### Search over share of Ga replaced by Al for a specified density of Ga6Sb3As2P (Pm)

Using PBE in VASP 6.6.1, runs on Ga6Sb3As2P (Pm) are made at several values of share of Ga replaced by Al until the density comes to 3.74 g/cm³, within 0.07 g/cm³. Calculations could be carried out only at the following settings: 0, 16.7, 66.7, 83.3 and 100 %.

The first run, at 83.3 %, gave 3.96 g/cm³. The value exceeds the target, and one run alone does not indicate the direction. A second run at 66.7 % gave 4.19 g/cm³.

A straight line through the last two runs reaches the target at about 99 %. The nearest available setting, 100 %, gave 3.74 g/cm³. This result falls within the accepted tolerance around the target of 3.74 g/cm³. No further setting was tested.